### Which of the crystals of space group Cm has the wanted mean nearest-neighbour distance

We look for a crystal among 16 crystals of space group Cm whose mean nearest-neighbour distance is 2.622 Å, to within 0.030 Å. Candidates are calculated one by one with MACE-MPA-0+D3(BJ) in MACE.

The mean atomic mass of each candidate is already known and is listed below.

```
candidate       mean atomic mass (u)
W3Se5S                         108.7
AlGa2In3Sb6                    103.5
Ga3In3Sb4As2                    99.2
Zn5CdO6                         44.6
Ta2O5                           63.1
Zn3AlGa2Tl3O12                  55.6
Sn3Se2S4                        71.4
Ga4TeSe3                        80.4
Mg2Zn2SeS3                      44.3
Cd2TeSe                        107.8
Al2GaIn2As5                     72.8
WMoSe3S                         91.5
AlInSe2                         74.9
InSb3Te3Se3                    110.0
MgCd2HgS4                       72.2
AlGaIn2Se6                      80.0
```

We rely on a trend seen in earlier results for crystals of space group Cm. Those with a higher mean atomic mass mostly have a larger mean nearest-neighbour distance.

The first candidate is Cd2TeSe, whose mean nearest-neighbour distance comes out at 2.708 Å.

Since the result exceeds the target, the next choice is AlGa2In3Sb6, whose mean atomic mass of 103.5 u is lower. It yields 2.707 Å.

The result lies above the target, so the search moves to a lower mean atomic mass. Ga3In3Sb4As2, at 99.2 u, gives 2.606 Å.

The search therefore ends with this crystal.